Elastic constant C12 of NbP (I4_1md) as a function of pressure

The aim here is to find the pressure at which NbP (I4_1md) has an elastic constant C12 of 179 GPa, give or take 3 GPa. Each run uses PET-OMAD-S in UPET. For this, the options are 0, 3, 6 and 12 GPa, with nothing outside that list.

The first run, at 0 GPa, gives 153 GPa. Run one used an extreme setting, and its value was too low. That leaves settings on one side only, and 3 GPa comes next, giving 166 GPa.

A straight line through the last two runs reaches the target at about 6.0 GPa. The nearest available setting is 6 GPa, which gives 180 GPa. This is close enough to 179 GPa, and the search ends.